The biaxial strain in the (001) plane at which SiGe5N8 (I-4) reaches the target band gap

The aim is to find the biaxial strain in the (001) plane at which SiGe5N8 (I-4) has a band gap of 1.87 eV, to within 0.01 eV. Each run uses PBEsol in SIESTA. Results can be obtained at -0.75, 0, +0.75 and +1.5 %, but not at intermediate settings.

The search begins at 0 %, which gives 2.06 eV. Since the value is too high and one run cannot indicate the direction, -0.75 % is tried next and gives 2.14 eV. By a linear estimate from the two most recent runs, the target lies at about +1.78 %. At +1.5 %, the nearest available setting, the result is 1.87 eV. The target was 1.87 eV. This result is within the tolerance, so no further run is needed.